Candidates are 9 crystals of three elements. Want band gap at 1.189 eV, within 0.100 eV. LDA in GPAW 26.7.0, one at a time. Each candidate already has a calculated mean nearest-neighbour distance. The values are below.

| candidate | structure | mean nearest-neighbour distance (Å) |
|---|---|---|
| GaCuO2 | R-3m | 1.8657 |
| ZnGeO3 | R-3 | 1.8891 |
| Si2CO6 | C2 | 1.4806 |
| GaBAs2 | P-4m2 | 2.1942 |
| HgPb3F8 | Pm-3m | 2.4235 |
| Mg3SiTe | Pmmm | 2.6001 |
| Na3BiSe4 | I-43m | 2.7487 |
| HfGeO4 | Cmmm | 1.9245 |
| Si6GeSn | R3m | 2.3871 |

Among crystals of three elements, earlier results link a larger mean nearest-neighbour distance to a smaller band gap in most cases. The choice follows this. First calculation, Si6GeSn: 0.191 eV. This is below the target, so a crystal with a smaller mean nearest-neighbour distance is next: GaBAs2, with 2.1942 Å. It gives 0.258 eV. Under target, so smaller mean nearest-neighbour distance next. Candidate HfGeO4, mean nearest-neighbour distance 1.9245 Å. Result: 1.597 eV. Search stopped. The results so far and the search rule say the wanted crystal should have a mean nearest-neighbour distance between 1.9245 Å and 2.1942 Å. No untried candidate falls in that range. Closest result: HfGeO4, with 1.597 eV.